# Which of the crystals of space group I4_1md that contain oxygen has the density we want

Among 10 crystals of space group I4_1md that contain oxygen, I searched for one with a density of 2.98 g/cm³, within 0.10 g/cm³. The calculations used SevenNet-l3i5 in SevenNet 0.13.0, one candidate per run.

This table lists the known mean atomic mass of every candidate.

| candidate | mean atomic mass (u) |
|---|---|
| HfGeO4 | 53 |
| NbNO | 41 |
| HfSiO4 | 45 |
| NbVO4 | 35 |
| SnSiO4 | 35 |
| HfTiO4 | 48 |
| ZrHfO4 | 56 |
| SiCO4 | 17 |
| MoPbO4 | 61 |
| GeSnO4 | 43 |

For crystals of space group I4_1md that contain oxygen, earlier results link the two properties. Those with a higher mean atomic mass mostly have a higher density. I picked candidates on that basis.

1. GeSnO4 came first. Its density is 6.30 g/cm³.
2. The result is above the target. I moved to a crystal with a lower mean atomic mass, NbVO4 with 35 u. It comes out at 4.93 g/cm³.
3. Too high, so I picked SiCO4, whose mean atomic mass is lower at 17 u. Its result is 2.95 g/cm³.

This is the one. The search among the crystals stops here.